### A screen of manganese-doped crystals that contain nitrogen by maximum gap near the Fermi level

Out of 10 manganese-doped crystals that contain nitrogen, which one has a maximum gap near the Fermi level of 0.843 eV (within 0.030 eV)? To find out, we calculated the maximum gap near the Fermi level for the candidates one after the other, using PBEsol in VASP 6.6.1.

From earlier calculations we already know the change in volume per atom for every candidate. These values are shown here:

| candidate | crystal structure | defect | change in volume (%) |
|---|---|---|---|
| CuCSN | R3m | Mn-doped, cell of 32 atoms | 0.5 |
| Ga3AlN4 | Pm | Mn-doped, cell of 32 atoms | 0.6 |
| Li4NCl | C2/m | Mn-doped, −1.5% biaxial strain in the (10-10) plane, cell of 24 atoms | 0.3 |
| Al3Ga3In2N8 | Pm | Mn-doped, cell of 32 atoms | 0.5 |
| Al2Ga3InN6 | P3m1 | Mn-doped, cell of 36 atoms | 0.5 |
| LiSiNO | Pca2_1 | Mn-doped, cell of 32 atoms | 0.9 |
| Li3N | P6/mmm | Mn-doped, +1% biaxial strain in the (0001) plane, cell of 32 atoms | -0.1 |
| GaAlN2 | P3m1 | Mn-doped, cell of 48 atoms | 0.4 |
| LiNO3 | R-3c | Mn-doped, cell of 40 atoms | 0.9 |
| GaN | wurtzite | Mn-doped, cell of 36 atoms | 0.1 |

Previous results for manganese-doped crystals that contain nitrogen suggest that the change in volume per atom and the maximum gap near the Fermi level tend to rise together: a larger change in volume per atom mostly means a larger maximum gap near the Fermi level. We let this guide our choice.

For Mn-doped Li4NCl, our first candidate, we get a maximum gap near the Fermi level of 0.498 eV. The result is too low. Mn-doped Ga3AlN4, with a change in volume per atom of 0.6 %, is a candidate with a larger change in volume per atom, and it gives 0.850 eV. So this is the crystal we were looking for.